Target: a mean nearest-neighbour distance of 2.6919 Å (within 0.0090 Å) for CdTe (zinc blende). The share of Te replaced by Se is varied and each setting is calculated with PET-MAD-S 1.6 in UPET 0.3.1. The entries for this crystal cover 0, 25, 50, 75 and 100 % and no other settings.

A first calculation at 50 % yields 2.7200 Å. Above target, direction unknown: a run at 0 % gives 2.8379 Å.

Since the last step led away from the target, the search turns to 75 %. The result is 2.6896 Å. This satisfies the tolerance. No more settings are tried. Interpolating between runs gives about 73.1 % for exactly 2.6919 Å.